# Search over strain along [100] under uniaxial stress for a prescribed volume per atom of Ni2Pd3PtSi3 (Amm2)

We sought the strain along [100] under uniaxial stress at which the volume per atom of Ni2Pd3PtSi3 (Amm2) reaches 13.059 Å³, within 0.004 Å³, using PBEsol calculations in VASP. Runs are available at 0, +1, +2 and +3 % and at no other settings.

Starting at 0 %, we obtain 12.978 Å³.

Given that stretching a crystal usually gives it more volume, and that the value found so far is too low, the search continues at +1 %. The result there is 12.998 Å³.

As the value moved towards the target without reaching it, we went on to +2 %, where the result is 13.026 Å³.

The last two values, joined by a straight line, point to about +3.2 %. Since +3 % is the closest available setting, it was used next and gives 13.058 Å³.

This lies within the tolerance, and the search ends here.